We have 8 crystals with the spinel structure, and we want to find one with a longitudinal speed of sound of 5.135 km/s, within 0.100 km/s. The longitudinal speed of sound is calculated with PET-OMat-S in UPET, one candidate at a time.

Here are the candidates together with their volumes per atom, taken from earlier calculations.

\begin{tabular}{lr}
\hline
candidate & volume per atom (Å³) \\
\hline
In2FeS4 & 21.70 \\
MgAl2O4 & 9.74 \\
Cr2CdS4 & 19.61 \\
Cr2CdSe4 & 22.90 \\
ZnCo2Te4 & 23.67 \\
Ga2FeO4 & 11.08 \\
ZnCr2Te4 & 26.71 \\
ZnIn2S4 & 22.12 \\
\hline
\end{tabular}

Earlier calculations on crystals with the spinel structure show a trend that guides our choice: crystals of this kind with a larger volume per atom mostly have a lower longitudinal speed of sound.

The first candidate is MgAl2O4. Its longitudinal speed of sound comes out as 9.555 km/s. The result is above the target. Moving to a larger volume per atom leads to ZnCo2Te4, whose volume per atom is 23.67 Å³. The calculation gives 3.774 km/s. If we draw a straight line through the last two results, it reaches the target at a volume per atom of roughly 20.39 Å³. The closest remaining candidate is Cr2CdS4 (19.61 Å³), which gives 5.126 km/s. This falls within the tolerance, so the search is complete after three runs, and this crystal is our answer.